## The thickness of a film with (11-20) faces that brings Ti (P6/mmm) to a chosen density of states near the Fermi level

The density of states near the Fermi level of Ti (P6/mmm) should come to 1.9 states/eV per atom, within 0.1 states/eV per atom. The question is which thickness of a film with (11-20) faces achieves this, and PBEsol calculations in FLEUR MaX-R8.1 settle it. Runs were possible at a fixed set of values, namely 4.5, 6.8, 9 and 11.3 Å.

We start at 9 Å. The result is 1.5 states/eV per atom. The result lies below the target. A second run, at 4.5 Å, is needed to find the direction. It yields 2.2 states/eV per atom. The target is caught between 4.5 Å and 9 Å. So we run at 6.8 Å, inside that range. It yields 1.9 states/eV per atom. That is within the tolerance, so the search ends here.